Search over strain along [010] under uniaxial stress for a target volume per atom in Cu5AgI6 (Pm)

For Cu5AgI6 (Pm), the strain along [010] under uniaxial stress was sought at which the volume per atom equals 29.18 Å³ to within 0.01 Å³, using SevenNet with SevenNet-l3i5. Runs can be carried out at -0.75, 0, +0.75 and +1.5 % and at no other settings.

Starting at 0 % gave 29.12 Å³.

Because stretching a crystal usually gives it more volume, a result that is too low indicates on which side the next setting lies. +0.75 % was therefore run, giving 29.18 Å³. The target of 29.18 Å³ is thereby met within the tolerance, and the search was stopped.